# Search among crystals that contain nitrogen for a set estimated Vickers hardness

Search among 12 crystals that contain nitrogen for an estimated Vickers hardness of 23.32 GPa, tolerance 0.30 GPa. Method: PET-MAD-S 1.6 in UPET, one candidate per run. The table lists the formation energy for each candidate, from earlier calculations.

| candidate | structure | formation energy (eV/atom) |
|---|---|---|
| AlGaPN | Pc | -0.5632 |
| Al3GaPN3 | P1 | -0.9973 |
| InN | wurtzite | -0.1273 |
| Sn3N4 | I-43d | 0.2099 |
| Si3N4 | I-43d | -1.2117 |
| Ga3In2N5 | R3m | -0.3715 |
| Ga5AsP3N | Cm | -0.4121 |
| Si3Ge2SnN8 | Pm | -0.5916 |
| GaInN2 | P-4m2 | -0.3436 |
| Ge3N4 | I-43d | -0.1293 |
| GaIn2N3 | Imm2 | -0.2692 |
| GaInN2 | P3m1 | -0.3203 |

Earlier results for crystals that contain nitrogen show that a higher formation energy mostly goes with a lower estimated Vickers hardness. This guides the choice.

Sn3N4 is calculated first and gives 6.72 GPa. The result is below target. We move to a lower formation energy and pick Si3N4 (-1.2117 eV/atom). Result: 23.33 GPa. Si3N4 gives 23.33 GPa. This is within tolerance. Done in two runs.